In this example we search 9 crystals that contain actinium for one with a bulk modulus of 80.2 GPa, within 1.0 GPa. Each candidate's bulk modulus is calculated in turn with r2SCAN in the unnamed plane-wave code. Earlier calculations give the mean nearest-neighbour distance for every candidate, as shown here.

```
candidate   structure  mean nearest-neighbour distance (Å)
AcN          wurtzite                                2.543
AcLa7           Fm-3m                                3.769
AcLa3      Cu3Au type                                3.811
Ac2ZnGe       Heusler                                3.376
Ac3La      Cu3Au type                                3.959
Ac2ZnHg       Heusler                                3.443
Ac2ZnSn       Heusler                                3.479
AcLa           P4/mmm                                3.851
Ac2ZnPb       Heusler                                3.510
```

In earlier results for crystals that contain actinium, the mean nearest-neighbour distance and the bulk modulus mostly move in opposite directions, with a larger mean nearest-neighbour distance going with a lower bulk modulus. This tells us which candidate to pick. We begin with Ac2ZnSn, which gives a bulk modulus of 46.8 GPa. That falls short of the target, so we choose a candidate with a smaller mean nearest-neighbour distance, namely AcN at 2.543 Å. The calculation gives 80.1 GPa. The result is near enough to 80.2 GPa, and this crystal is the one we wanted.